### Share of Br replaced by Cl required for a chosen refractive index in AgBr (zinc blende)

Target: a refractive index of 1.996 for AgBr (zinc blende), to within 0.006, by varying the share of Br replaced by Cl. Calculations were done with r2SCAN+D3(BJ) in the unnamed plane-wave code. We can carry out calculations at 0, 25, 75 and 100 %, and at no other settings.

Starting at 75 %, we obtain 1.922. The value lies below the target, so a second point at 25 % was calculated to fix the direction. It gives 1.984. The result moved towards the target without reaching it. Going further, to 0 %, gives 2.012. Neither 0 % nor 25 % gets within the tolerance of the target, although 1.996 lies between their results and the two settings are neighbours. The nearer is 25 %, giving 1.984. Interpolating linearly gives about 14 %.